The task is to find the pressure that gives TiFe2BiO6 (R3) a mean nearest-neighbour distance of 1.9707 Å. The result may differ from the target by 0.0006 Å. Each run uses PBEsol in the unnamed code. The available settings are limited to 0, 1.5, 3 and 6 GPa.

The first run is at 0 GPa. It gives 1.9773 Å. The current value is too high. From physics, pressure usually brings the atoms closer together. The search therefore moves to 3 GPa. This run gives 1.9709 Å. That meets the target of 1.9707 Å. No further runs are needed.